The task was to find the biaxial strain in the (0001) plane that brought the mean nearest-neighbour distance of ZnSnS2 (R3m) to 2.4413 Å, within 0.0030 Å. Each run was a rev-vdW-DF2 calculation done in Quantum ESPRESSO. We restricted ourselves to -2.4, -1.2, 0, +1.2 and +2.4 %, because no calculations could be carried out at any other setting.

At -2.4 %, the first calculation gave 2.4162 Å. At this point the value was too low. We knew that stretching a crystal usually moves its atoms apart, so we chose -1.2 % as the next setting, on the side that this pointed to. It gave 2.4275 Å. From the last two points, a straight line gave about +0.3 % for the target. The nearest available setting was 0 %. It gave 2.4394 Å. Since this was close enough to the target of 2.4413 Å, no further runs were needed.